Finding a crystal with a required mean nearest-neighbour distance among crystals of four elements

Here we search 12 crystals of four elements for one with a mean nearest-neighbour distance of 2.56 Å, accepting a deviation of 0.03 Å. The calculations, made one candidate at a time, use PBEsol in VASP. The following table lists the known mean atomic mass of each crystal.

```json
[
  {"candidate": "MgCu2SeS2 (P3m1)", "mean atomic mass (u)": 49},
  {"candidate": "AlGa3In2Sb6 (P31m)", "mean atomic mass (u)": 100},
  {"candidate": "ScCuTeO (Pmm2)", "mean atomic mass (u)": 63},
  {"candidate": "TiSnSeO2 (Pmm2)", "mean atomic mass (u)": 56},
  {"candidate": "ZrCuSiAs (P4/nmm)", "mean atomic mass (u)": 64},
  {"candidate": "Al2GaBN4 (Pmm2)", "mean atomic mass (u)": 24},
  {"candidate": "HgPb3Te3S (P3m1)", "mean atomic mass (u)": 155},
  {"candidate": "CuAgAuBi (P3m1)", "mean atomic mass (u)": 144},
  {"candidate": "Mn3CoNi2Pt2 (C2/m)", "mean atomic mass (u)": 91},
  {"candidate": "SnPb4Te4S (C2/m)", "mean atomic mass (u)": 149},
  {"candidate": "Al3GaAs2P2 (P3m1)", "mean atomic mass (u)": 45},
  {"candidate": "BiSbTe2S (R3m)", "mean atomic mass (u)": 124}
]
```

To choose among the candidates, we can draw on earlier results for crystals of four elements. In these, crystals with a higher mean atomic mass mostly have a larger mean nearest-neighbour distance.

A first calculation is made for Al2GaBN4. The result is 1.80 Å.

Because this is too low, the next run is for AlGa3In2Sb6, a crystal with a higher mean atomic mass (100 u). It yields 2.68 Å.

The last two results define a straight line, which reaches the target at a mean atomic mass of approximately 90 u. The remaining candidate nearest to this is Mn3CoNi2Pt2, with 91 u, and it gives 2.59 Å.

Since the value lies within the tolerance, this is the crystal we set out to find. In total the search required three runs.